# Tuning the mean nearest-neighbour distance of Y2ScAlN4 (P2/m) by pressure

This search varies the pressure for Y2ScAlN4 (P2/m). The target is a mean nearest-neighbour distance of 2.2471 Å, give or take 0.0010 Å. The calculations use r2SCAN in VASP. Runs are possible only at 0, 2, 4 and 6 GPa.

The search begins with a run at 0 GPa, which gives 2.2606 Å. The current value is too high. The next setting follows from physics, because pressure usually brings the atoms closer together. We choose 2 GPa. It yields 2.2541 Å. The last two runs, joined by a straight line, hit the target near 4.2 GPa. The closest available setting is 4 GPa, which gives 2.2476 Å. The tolerance is met, so the search ends. It took three runs in total.

The table below lists all runs in the order they were made.

| pressure (GPa) | mean nearest-neighbour distance (Å) |
|---|---|
| 0 | 2.2606 |
| 2 | 2.2541 |
| 4 | 2.2476 |